Among 13 crystals of space group R-3 that contain oxygen, we look for one that reaches a minimum direct gap of 4.1 eV, within 0.1 eV, calculating each candidate with HSE06@PBE in GPAW. PBE provides the relaxed crystal structures that these calculations start from.

For every candidate, we already know the mean atomic mass, listed here:

```
candidate   mean atomic mass (u)
Li2NbAsO6                     28
Tl6WO6                       116
CaSnB2O6                      28
AlInO3                        38
MgGeO3                        29
Na2MgSi2O6                    20
ZnGeO3                        37
SrSnB2O6                      32
ZnSiO3                        28
MoSnH2O6                      31
AlGaO3                        29
Na2PtO6                       37
MgSnB2O6                      26
```

Among crystals of space group R-3 that contain oxygen, a higher mean atomic mass mostly goes with a smaller minimum direct gap, as earlier results show. The search uses this to choose its candidates.

The search starts with ZnSiO3, whose minimum direct gap comes out as 5.6 eV. Since the value is too high, we choose AlInO3, with a higher mean atomic mass of 38 u. The calculation gives 4.2 eV. This value meets the target of 4.1 eV, so the search has found its crystal.